Tuning GeSiC2 (P-6m2) to a target uniaxial stress by way of the strain along [11-20] under uniaxial stress

Goal: find the strain along [11-20] under uniaxial stress at which the uniaxial stress of GeSiC2 (P-6m2) reaches -3.211 GPa, within 0.500 GPa. Calculations with r2SCAN+rVV10 in VASP answer this. Calculations are available at -1, -0.5, +0.5 and +1 % and at no other settings.

Run one is at -0.5 % and gives -2.246 GPa.

Next run: -1 %, chosen because the value is too high and more stretching needs more tensile stress. It gives -4.537 GPa. No setting meets the target of -3.211 GPa. The results of -1 % and -0.5 %, neighbouring settings, lie on either side of it, but neither is within the tolerance. Closest is -0.5 %, with -2.246 GPa. A straight line between the two results reaches -3.211 GPa at about -0.71 %.